Locating the strain along [001] under uniaxial stress at which Bi2SeO2 (I4/mmm) attains a prescribed density

For Bi2SeO2 (I4/mmm), the aim is to find the strain along [001] under uniaxial stress at which the density comes to 9.69 g/cm³ within 0.02 g/cm³. Calculations with PBEsol, carried out in VASP, settle the matter. It should be kept in mind that the available settings are restricted to -4.5, -3, -1.5 and 0 %, and no calculation can be performed between or beyond them.

Starting at 0 %, one obtains 9.63 g/cm³. It is known that stretching a crystal usually lowers its density. With the current value too low, this fixes the side on which the search must continue, and the run with -3 % returned 9.80 g/cm³. A linear estimate from the last two results places the target at about -1.1 %, so the next run is made at -1.5 %, the closest setting available, and gives 9.72 g/cm³. No available setting gives a result within the tolerance. The target 9.69 g/cm³ falls between the results for the neighbouring settings -1.5 % and 0 %, yet both remain too far from it. Of these, -1.5 % comes closest, at 9.72 g/cm³. Interpolating linearly between them, the target would be reached near -1.0 %.